### Screening crystals of space group Pmn2_1 for a target mean nearest-neighbour distance

Here the question is which of 14 crystals of space group Pmn2_1 reaches a mean nearest-neighbour distance of 2.549 Å, give or take 0.030 Å. The mean nearest-neighbour distance is computed for one candidate at a time, with PBE in VASP 6.6.1.

The following table lists the candidates together with their known mean atomic mass.

```
candidate  mean atomic mass (u)
CdPbTe2                  143.70
TiAlPdAs                  64.05
HfNiSi2                   73.34
TiGeO4                    30.75
CaMgB8                    15.09
NbMoO4                    42.14
Co2SiGe                   54.65
ZnCdSe2                   83.93
NiPdSi2                   55.32
PdRuSiGe                  77.05
Ta2VN3                    75.81
CoPtSi2                   77.55
TiSnO4                    38.43
CoNiSiGe                  54.59
```

For crystals of space group Pmn2_1, earlier results suggest that the mean nearest-neighbour distance is mostly larger where the mean atomic mass is higher. We use this as a guide.

Starting with NbMoO4, we obtain 1.993 Å. Since the result is below the target, the next candidate should have a higher mean atomic mass. We choose ZnCdSe2 (83.93 u), which gives 2.533 Å. This crystal meets the target within the tolerance, and no further candidates need to be checked.